# Search among crystals that contain magnesium for a target volume per atom

The aim is to find, among 8 crystals that contain magnesium, one with a volume per atom of 22.073 Å³, within 0.700 Å³. Candidates are calculated one after the other with optB88-vdW in SIESTA.

For each candidate, the mean atomic mass is known in advance. The table lists it.

| candidate | structure | mean atomic mass (u) |
|---|---|---|
| MgCdTe2 | R3m | 98.0 |
| MgZn3O4 | P3m1 | 35.6 |
| Mg2CuGeO4 | Cm | 31.1 |
| CaMgInAgSe4 | I-4 | 75.4 |
| MgHgHF3 | Cmcm | 47.1 |
| MgSiO3 | C2/c | 20.1 |
| Mg2ZnCdO4 | P4/mmm | 36.3 |
| MgZnO2 | P3m1 | 30.4 |

The search is guided by earlier results for crystals that contain magnesium, in which a higher mean atomic mass mostly came with a larger volume per atom.

Run 1: MgZn3O4, with a volume per atom of 12.208 Å³.

Below target, so the next candidate is CaMgInAgSe4, with a higher mean atomic mass of 75.4 u. It gives 29.728 Å³.

Too high. A crystal with a lower mean atomic mass is chosen, MgHgHF3 (47.1 u), and gives 13.084 Å³.

No match was found in this search. Based on the computed values and the rule used to pick candidates, the crystal sought should have its mean atomic mass between 47.1 u and 75.4 u. The untried candidates all lie outside this range. CaMgInAgSe4 came closest, with 29.728 Å³.